At which biaxial strain in the (0001) plane does Si3Ge (R3m) attain a minimum direct gap of 1.47 eV, to within 0.05 eV? This was determined from r2SCAN+rVV10 calculations performed with VASP. Calculations are available only at the following settings: -3, -1.5, 0, +1.5 and +3 %.

An initial calculation at +1.5 % yields 1.08 eV. The value falls short of the target. To establish the direction of change, a second calculation was performed at +3 %, yielding 0.71 eV.

A linear estimate from the last two results places the target near -0.1 %. At the closest available setting, 0 %, we obtain 1.45 eV. The result is within the tolerance, so no further runs were required.

The following table gathers the runs described above, arranged in the order in which they were made.

| strain (%) | minimum direct gap (eV) |
|---|---|
| 1.5 | 1.08 |
| 3 | 0.71 |
| 0 | 1.45 |